In this section I look for the biaxial strain in the (0001) plane that brings the density of MnSe (NiAs type) to 5.574 g/cm³, within 0.010 g/cm³, with calculations done in VASP at the PBE level. Only the settings 0, +1, +2 and +3 % were available for the runs.

A first run was made at 0 % and gave 5.796 g/cm³. Physics gives a clear hint here: stretching a crystal usually lowers its density. With the value too high, the next setting to try was +2 %, and it produced 5.650 g/cm³.

A linear estimate from the last two runs puts the target near +3.0 %, so I chose the nearest available setting, +3 %, where the result is 5.579 g/cm³. Since this result lies within the tolerance, the search was complete after three runs.